## A search over the share of Hf replaced by Sc for the lattice parameter c of ZrHf (R-3m)

The target is a lattice parameter c of 15.656 Å for ZrHf (R-3m), with a tolerance of 0.001 Å, and the setting to be varied is the share of Hf replaced by Sc. The calculations are done with PET-OMat-S in UPET 0.3.1. It should be kept in mind that the runs are restricted to the settings 0, 6.25, 12.5 and 25 %.

At 0 %, the first run gives a value of 15.631 Å. With the first run at an extreme setting and its value too low, all remaining choices lay on one side. Of these, 6.25 % was taken next. Its result was 15.640 Å. A linear estimate from the last two points puts the target at roughly 17.4 %. The next run is therefore made at 12.5 %, the nearest available setting, and gives 15.645 Å. A straight line through the last two results reaches the target at about 26.3 %. The nearest available setting is 25 %, which gives 15.656 Å. With this result the target of 15.656 Å is met within the tolerance, and the search ends.